Search over share of Br replaced by I for Cs2SnPbBr6 (P4/mmm). Goal: formation energy = -1.686 eV/atom within 0.010 eV/atom. Runs: revPBE+D3(BJ), SIESTA. Runs are available only at 0, 16.7, 66.7, 83.3 and 100 %.

Start at 100 %. Result: -1.539 eV/atom.
Result of the first run is above the target. That run already sat at the limit of the range, so the search can only move one way. 83.3 % gives -1.557 eV/atom.
Still short of the target. Further on at 66.7 % gives -1.585 eV/atom.
Estimate by straight line: 7 %. Next run at 0 %: -1.734 eV/atom.
From a linear fit to the last two runs, target near 21 %. Closest setting 16.7 % gives -1.687 eV/atom.
That meets the tolerance. No further runs needed.